This part of the data set looks for a crystal among 10 crystals of three elements whose effective hole mass is 1.19 mₑ, to within 0.05 mₑ. Candidates are calculated one after the other with r2SCAN in VASP 6.6.1. The calculations start from crystal structures that had previously been relaxed with PBEsol. For each candidate, the minimum direct gap is already available from earlier calculations and is collected in the table that follows.

```
candidate         minimum direct gap (eV)
Al2AsP (Cm)                         2.078
Al4AsP3 (R3m)                       2.604
In3AsP2 (Imm2)                      0.746
Al5GaN6 (P3m1)                      4.000
LuTaO4 (P-4m2)                      3.331
Si3Ge2Sn (Imm2)                     0.461
LaScO3 (P3m1)                       4.250
CrMoO6 (Amm2)                       2.220
Hf2GeO6 (P-3m1)                     2.805
MgZnSe2 (Pmn2_1)                    2.547
```

In earlier results for crystals of three elements, a larger effective hole mass mostly appears together with a larger minimum direct gap, and the search used this relation to decide which candidates to calculate. The first candidate is MgZnSe2, which gives 0.44 mₑ. Since the value lies below the target, the search moves to a larger minimum direct gap and takes LaScO3 (4.250 eV), which yields 2.03 mₑ. A straight line through the last two results puts the target at a minimum direct gap of about 3.350 eV. Of the candidates left, LuTaO4 comes closest, with 3.331 eV, and gives 1.30 mₑ. Drawing a straight line through the two most recent results places the target near a minimum direct gap of 3.193 eV. The nearest remaining candidate is Hf2GeO6 (2.805 eV), which yields 0.98 mₑ. For this search, the expected minimum direct gap lay between 2.805 eV and 3.331 eV, as indicated by the results so far and by the rule used to choose candidates. Since no untried candidate has a minimum direct gap in that window, the search was ended there. The closest value came from LuTaO4, at 1.30 mₑ.